This entry searches 8 crystals of space group R3 for one with a formation energy of −2.25 eV/atom, allowing 0.07 eV/atom. I calculate candidates in turn with PBEsol, using Quantum ESPRESSO 7.5. For all candidates the mean atomic mass is known in advance:

\begin{tabular}{lr}
\hline
candidate & mean atomic mass (u) \\
\hline
Mg2GeSnSe6 & 71.4 \\
GaFe3O6 & 33.3 \\
CaNb2O6 & 35.8 \\
Si3Sn3N8 & 39.5 \\
MgCdGe2O6 & 37.8 \\
Ti2MnCuO6 & 31.0 \\
Pd3RuSi3Ge & 72.2 \\
VCo3Si3Ge & 48.1 \\
\hline
\end{tabular}

Among crystals of space group R3, the mean atomic mass and the formation energy have mostly risen together in earlier results: where the mean atomic mass is higher, the formation energy is usually higher. The search uses this as a guide.

The calculation for Mg2GeSnSe6, the first candidate, gives −0.58 eV/atom.

That is too high, so the next candidate should have a lower mean atomic mass: MgCdGe2O6, with 37.8 u. It gives −1.87 eV/atom.

Since the value is too high, a lower mean atomic mass is needed. Ti2MnCuO6 has 31.0 u and gives −2.29 eV/atom.

With this, the crystal that meets the target of −2.25 eV/atom is found, and the search ends.